A crystal with the wanted formation energy among crystals of space group Cm that contain sulfur

The task is to find, among 11 crystals of space group Cm that contain sulfur, one whose formation energy is -0.26 eV/atom, within 0.05 eV/atom. I calculate candidates one by one with PBEsol in Quantum ESPRESSO. I start from the known mean atomic mass of the candidates, listed here.

| candidate | mean atomic mass (u) |
|---|---|
| AlGaSeS2 | 47.96 |
| Cd5PbTeSe3S2 | 99.82 |
| Ge3Sn2Te3S2 | 90.22 |
| Zn5PbSe3S3 | 72.27 |
| MgHg3Se2S2 | 106.02 |
| Sc2AlGaS5O | 36.29 |
| MgCdS2 | 50.21 |
| Hf4Se3S5 | 92.60 |
| Cd5PbSe4S2 | 95.77 |
| Zn5Cd3S8 | 57.54 |
| Cd2Hg6SeS7 | 108.23 |

I let earlier results for crystals of space group Cm that contain sulfur guide the choice. In those, the formation energy is mostly higher where the mean atomic mass is higher.

I start with Cd5PbTeSe3S2, which gives -0.47 eV/atom. The result falls short, so a crystal with a higher mean atomic mass comes next. For Cd2Hg6SeS7 (108.23 u) I get -0.29 eV/atom. That is within the tolerance, so this is the crystal the search was for.